Runs with PW91 in VASP were carried out on SiGe (wurtzite) to find the strain along [1-100] under uniaxial stress that gives a mean nearest-neighbour distance of 2.431 Å, within 0.002 Å. The choice of setting is confined to -2, -1, 0, +1 and +2 %, as runs cannot be performed anywhere else.

A first run was made at -1 %, giving 2.414 Å. It is known that stretching a crystal usually moves its atoms apart. As the current value is too low, +1 % is chosen for the next run, and a value of 2.430 Å is obtained. The result lies within the tolerance of the target, and no further runs are made. In total, two runs were required.